I wanted to find the biaxial strain in the (0001) plane at which GaInN2 (P3m1) has an elastic constant C13 of 104.63 GPa, give or take 0.80 GPa, and used PBEsol in Quantum ESPRESSO 7.5 to get there. For this I'm restricted to runs at -3, -2, -1 and 0 %.

I started at -3 % and got 110.10 GPa. With the first run placed at one end of the range of settings and its result too high, all remaining candidates lie on a single side. Among them, -2 % comes next, and it gives 104.32 GPa. That falls inside the tolerance, and the search took two runs in total. I'd expect exactly 104.63 GPa at around -2.05 %, interpolating between the runs.